In this part we want to find the biaxial strain in the (0001) plane at which the mean nearest-neighbour distance of WMoTeS3 (P3m1) reaches 2.4212 Å, within 0.0010 Å. To answer this we ran calculations with LDA in Quantum ESPRESSO 7.5. The runs were limited to -4.5, -3, -1.5 and 0 %, so no other settings were available to us.

The run at 0 % comes out at 2.4452 Å. Since stretching a crystal usually moves its atoms apart and our value was too high, it made sense to try -3 % next. That run gave 2.4281 Å. A linear estimate based on the last two runs gives about -4.2 %. We ran -4.5 %, as close to that as possible, and obtained 2.4208 Å. We stopped here, since this result is within the tolerance. In total the search took three runs.